We search 11 crystals that contain silicon for a band gap of 6.10 eV. The tolerance is 0.20 eV. Candidates are calculated one at a time with mBJ in VASP. These calculations use structures that were relaxed with PBE. The mean atomic mass is available for all candidates:

```
candidate          mean atomic mass (u)
SiCO4 (F-43m)                     17.35
Si5GeN8 (I-4)                     23.22
SnSiO4 (P6_3)                     35.13
HfSiGeSnO8 (Imm2)                 43.83
MgSiO3 (C2/m)                     20.08
Zn3Si2GeN6 (P31m)                 34.08
MgSiO3 (Ibam)                     20.08
TiSi4C5 (R3m)                     22.03
Si3Ge3N8 (Imm2)                   29.59
ZrSi2GeSn2N8 (Pm)                 40.68
SiGe3O8 (Pmmm)                    31.16
```

Among crystals that contain silicon, a higher mean atomic mass mostly goes with a smaller band gap. Earlier results show this. It guides which candidate to try next.

1. We start with TiSi4C5. The result is 1.45 eV.
2. Below the target, so we move to a lower mean atomic mass. SiCO4 (17.35 u) yields 7.64 eV.
3. Above the target, so we move to a higher mean atomic mass. MgSiO3 (C2/m) (20.08 u) yields 6.15 eV.

That crystal meets the target of 6.10 eV. The search ends after three runs.